**A target substitution energy among cadmium-doped crystals**

Among 13 cadmium-doped crystals, the aim is to find a crystal with a substitution energy of 0.5 eV, within 0.1 eV. Each candidate is calculated in turn, using PET-OMat-S+D3(BJ) in UPET.

The table below lists the distance to the site's neighbours of each candidate, as known from earlier calculations.

| candidate | crystal structure | defect | mean distance to neighbours (Å) |
|---|---|---|---|
| SnS2 | P6_3mc | Cd-doped, cell of 54 atoms | 2.661 |
| ScN | zinc blende | Cd-doped, cell of 32 atoms | 2.279 |
| GaAgO2 | Pna2_1 | Cd-doped, cell of 32 atoms | 2.184 |
| Bi2BrClO2 | P4mm | Cd-doped, cell of 24 atoms | 2.374 |
| InAlN2 | P3m1 | Cd-doped, cell of 36 atoms | 2.282 |
| Ga2SeS | P3m1 | Cd-doped, cell of 32 atoms | 2.537 |
| GaAlAs2 | P-4m2 | Cd-doped, cell of 32 atoms | 2.592 |
| Al2GaInO6 | R3 | Cd-doped, cell of 40 atoms | 2.296 |
| Cu3AgI4 | P-43m | Cd-doped, cell of 32 atoms | 2.829 |
| LaGaO3 | R-3c | Cd-doped, cell of 30 atoms | 2.202 |
| AlIn3O6 | R3 | Cd-doped, cell of 40 atoms | 2.338 |
| MgGaInO4 | R3m | Cd-doped, cell of 28 atoms | 2.302 |
| RbAu | CsCl type | Cd-doped, cell of 32 atoms | 3.685 |

The choice is guided by earlier results for cadmium-doped crystals, where the substitution energy is mostly lower when the distance to the site's neighbours is larger.

1. The first calculation, for Cd-doped SnS2, yields 1.9 eV.
2. Since the result lies above the target, a crystal with a larger distance to the site's neighbours is taken next: Cd-doped Cu3AgI4, at 2.829 Å, which gives 0.5 eV.

With this value the crystal meets the requirement, and no further candidates need to be calculated.